Finding the share of Pb replaced by Sn that gives CaPb3 (Cu3Au type) a target transverse speed of sound

Here we search for the share of Pb replaced by Sn that brings the transverse speed of sound of CaPb3 (Cu3Au type) to 1.141 km/s within 0.010 km/s, using SevenNet-l3i5 in SevenNet. Only 0, 33.3, 66.7 and 100 % can be chosen as settings for a run.

We begin with 0 %, which gives 0.898 km/s.

The first run used a setting at one end of the range, and its value came out too low. That leaves only settings on one side, so the next run uses 66.7 %, which gives 1.053 km/s.

The last step went the right way but not far enough, so we go further, to 100 %. This gives 1.141 km/s.

This is close enough to 1.141 km/s, so the search is complete after three runs.